At which biaxial strain in the (0001) plane does the volume per atom of Hf2Se3S (P3m1) come to 22.8 Å³, within 0.1 Å³? PBE+D3(BJ) calculations in VASP were used to find out. Only the settings -2, -1, 0, +1 and +2 % were available for runs.

At 0 %, the initial run yielded 23.5 Å³.

It was known that stretching a crystal usually gives it more volume. As the current value was too high, the search moved to −1 %, which gave 23.2 Å³.

By linear estimate from the two latest runs, the target lay near −2.3 %. The next run used −2 % and gave 22.8 Å³.

This satisfied the target value, 22.8 Å³, within the tolerance. The search was stopped after three runs.